The question is which pressure gives NbSnSe2S2 (P3m1) a volume per atom of 18.96 Å³, with a tolerance of 0.10 Å³. PBE+D3(BJ) calculations in VASP 6.6.1 settle it. The choice is limited to 0, 2, 4 and 8 GPa, since calculations are possible at these settings and at no others.

Starting at 0 GPa, the result is 21.26 Å³.

It is known that pressure lowers the volume per atom. Because the current value is too high, the next run used 2 GPa and obtained 20.43 Å³.

The last two runs, joined by a straight line, point to about 5.5 GPa. At 4 GPa, the nearest available setting, the result is 19.82 Å³.

By a straight line through the last two runs, the target lies at about 6.8 GPa. Taking the nearest setting, 8 GPa, the result is 18.90 Å³.

This is within the tolerance. The search is complete after four runs.